For WMo3N4 (C2/m), the transverse strain depends on the strain along [010] under uniaxial stress. The search seeks a transverse strain of -0.4 %, within 0.1 %. The calculations use UPET with PET-OMat-S. Calculations are available only at -3, -1.5, +1.5 and +3 %.

At +3 %, the first result is -0.8 %.
The last result was too low. In general, a crystal that is stretched in one direction usually shrinks across it. This led to +1.5 % as the next setting, with a result of -0.4 %.
The result lies within the tolerance. No further runs were needed.